Among 11 crystals of space group C2/m that contain silicon, one with a maximum zone-centre phonon frequency without LO shift of 429.5 cm⁻¹ to within 20.0 cm⁻¹ was sought. Candidates were calculated one at a time with PBE in VASP.

Each candidate's volume per atom has been obtained in earlier calculations. The values are summarised in the following table.

| candidate | volume per atom (Å³) |
|---|---|
| Mg4SiSnO8 | 10.92 |
| ZrSi3O8 | 9.19 |
| TiSi3O8 | 8.68 |
| HfSi3O8 | 9.12 |
| Y2Si2O7 | 13.32 |
| SiSn3O8 | 11.34 |
| SiGe3O8 | 9.30 |
| NbW2Si6 | 14.02 |
| Ti2SiGe | 15.44 |
| W2MoSi6 | 13.65 |
| WSi3O8 | 8.93 |

In earlier results for crystals of space group C2/m that contain silicon, a larger volume per atom usually came with a lower maximum zone-centre phonon frequency without LO shift. Candidates were selected with this in mind. The search opens with NbW2Si6, whose maximum zone-centre phonon frequency without LO shift comes out at 398.4 cm⁻¹. Below target. Next is Y2Si2O7, chosen for its smaller volume per atom (13.32 Å³), with the result 1049.4 cm⁻¹. The linear estimate based on the last two results is a volume per atom of about 13.99 Å³. Of the candidates not yet calculated, W2MoSi6 (13.65 Å³) lies nearest and yields 432.7 cm⁻¹. This matches 429.5 cm⁻¹ within the tolerance, and the search ends with this crystal.